## How the pressure must be set to reach the wanted lattice parameter c in Ge3C (R3m)

We seek the pressure at which Ge3C (R3m) has a lattice parameter c of 17.7964 Å (tolerance 0.0200 Å). The lattice parameter c is calculated with GFN1-xTB, using tblite. We may carry out runs at 0, 4, 8 and 12 GPa and at no intermediate or additional settings.

Starting at 0 GPa, the calculation gives 18.2098 Å. The current result is too high. Given that pressure usually shortens the lattice parameters, 8 GPa is the sensible next choice, and it yields 17.9097 Å. A straight line through the two latest results meets the target near 11.0 GPa, so the next run is at 12 GPa: 17.7957 Å. This meets the target: at 12 GPa the value is 17.7957 Å, against 17.7964 Å, after three runs.